Target: a lattice parameter a of 7.0758 Å for Ga2TeS2 (I4_1md), within 0.0020 Å. Setting to vary: share of Ga replaced by Al. Each value is calculated with WC in GPAW 26.7.0. The setting is limited to a fixed set. It can take 0, 25, 50, 75 and 100 %, and nothing in between.

The search begins at 25 %, where the value is 7.0649 Å. This is too low. One run does not show which way to go. So a second run is made at 0 %. It gives 7.0769 Å. That is close enough to 7.0758 Å. We stop here.